Goal: a mean nearest-neighbour distance of 2.450 Å for Ga2In2As3P (Pm), within 0.001 Å, by choosing the biaxial strain in the (001) plane. Method: PBEsol, run in VASP 6.6.1. Only the settings -3.6, -2.4, -1.2 and 0 % are open to us.

We begin at -2.4 %. The result is 2.439 Å.

So far the value is too low. We know that stretching a crystal usually moves its atoms apart. The search therefore moves to 0 %. The result is 2.460 Å.

A straight line through the last two runs reaches the target at about -1.1 %. The nearest available setting is -1.2 %. It gives 2.450 Å.

This meets the target within the tolerance. The search took three runs.